This section describes a search among 8 crystals of space group R3 for a maximum zone-centre phonon frequency without LO shift of 155 cm⁻¹ (tolerance 6 cm⁻¹). Candidates were calculated sequentially with PBE+D3(BJ) in GPAW 26.7.0. Each candidate's bulk modulus is already known from earlier calculations, and the values are tabulated as follows.

| candidate | bulk modulus (GPa) |
|---|---|
| HfCdCl6 | 13.5 |
| TiPbBr6 | 12.9 |
| SnPbI6 | 12.0 |
| TiPbI6 | 12.7 |
| YScCl6 | 15.1 |
| ZnGeBr6 | 16.7 |
| TiPbCl6 | 14.3 |
| BiSbI6 | 11.9 |

Among crystals of space group R3, a higher bulk modulus has in earlier results mostly gone with a higher maximum zone-centre phonon frequency without LO shift. The selection of candidates was guided accordingly. We began with TiPbCl6, obtaining a maximum zone-centre phonon frequency without LO shift of 315 cm⁻¹. The value lies above the target. The next candidate, SnPbI6, has a lower bulk modulus of 12.0 GPa and yields 153 cm⁻¹. Its value matches the target of 155 cm⁻¹ within the tolerance, so this is the crystal being looked for.